### Effect of biaxial strain in the (0001) plane on the minimum direct gap of SiGeO4 (P321)

This search finds the biaxial strain in the (0001) plane that brings the minimum direct gap of SiGeO4 (P321) to 3.971 eV, with a tolerance of 0.009 eV. All runs were done with PBE+D3 in SIESTA. The structures used here were first relaxed with r2SCAN. The tabulated values were then calculated on those fixed structures. For this question, the choice is limited to -2, -1, 0, +1 and +2 %, since those are the only settings at which runs are possible.

At 0 %, the result is 4.021 eV. That is too high, and a single run does not tell us which way to move. A second run at -2 % gives 4.103 eV. Drawing a straight line through the last two results, the target falls at about +1.2 %. The nearest setting we can use is +1 %. It gives 3.975 eV. That meets the target within the tolerance, which ends the search after three runs.